The band gap of RbLiTa2O6 (Amm2) as a function of biaxial strain in the (001) plane, and where it hits the target

We look for the biaxial strain in the (001) plane that brings the band gap of RbLiTa2O6 (Amm2) to 4.298 eV, within 0.007 eV, calculating each setting with HSE06@PBE in GPAW. The geometries were taken from an earlier relaxation with PBE. We can only run the calculations at -3, -2, -1 and 0 %.

First setting: 0 %. Result: 4.282 eV.

The value from the first run, made at the extreme setting, is too low. With only one direction left, we take -1 % next. The result is 4.318 eV.

The search stops here. The results for -1 % and 0 %, adjacent settings, enclose the target of 4.298 eV, but neither is close enough. We record 0 %, with 4.282 eV, as the closest, and estimate by linear interpolation that the target would be reached at about -0.4 %.